For SiS2 (CdI2 type), the minimum direct gap depends on shear strain between [0001] and [11-20]. The aim is a value of 2.291 eV, within 0.004 eV. The calculations are done with r2SCAN+D3(BJ) in VASP. The settings at which a calculation may be performed are restricted to 0, +2.25, +4.5 and +6.75 %.

The first result is 2.347 eV. It comes from the run at 0 %.

An end setting was tried first, and the value was too high. The remaining settings all lie on one side of it. Next comes +4.5 %, which gives 2.289 eV.

This result is within the tolerance. In total the search used two runs.